## NbO2 (I4_1/a): setting the volume per atom by varying the strain along [001] under uniaxial stress

For NbO2 (I4_1/a), the strain along [001] under uniaxial stress is sought at which the volume per atom comes to 11.634 Å³ (within 0.005 Å³). Calculations with r2SCAN in VASP were used for this. Only a fixed set of settings can be used for the runs, namely -2.4, -1.6, -0.8 and 0 %.

At 0 %, a value of 11.709 Å³ is obtained.

The value so far is too high. Since stretching a crystal usually gives it more volume, the next run uses -0.8 %, which gives 11.681 Å³.

From a straight line through the two most recent results, the target should be met near -2.14 %. The run was made at -2.4 %, the nearest possible setting, giving 11.623 Å³.

Since the target falls between the values obtained at -2.4 % and -0.8 %, a run at -1.6 % was made, giving 11.650 Å³.

The search ends without a match. The settings -2.4 % and -1.6 % are neighbours and bracket the target of 11.634 Å³, yet both results lie outside the tolerance. -2.4 % comes closest, giving 11.623 Å³, and linear interpolation places the target at about -2.07 %.